This section determines the shear strain between [1-100] and [11-20] for which BeCd3SeS3 (R3m) has a band gap of 1.369 eV, with a tolerance of 0.005 eV. The calculations were done with VASP 6.6.1 at the optB88-vdW level. The crystal structures had been relaxed with r2SCAN before these calculations. Calculations are available only at the following settings: 0, +1.5, +3 and +4.5 %.

Run 1 at 0 % gives 1.427 eV. Run 1 was made at an extreme setting. Its result exceeds the target, which leaves the settings on one side as the only candidates. +1.5 % follows and yields 1.401 eV. A linear estimate from the last two points puts the target near +3.3 %. The run at +3 %, the closest available setting, gives 1.370 eV. The result is within the tolerance, so no further runs are needed. Total: three runs.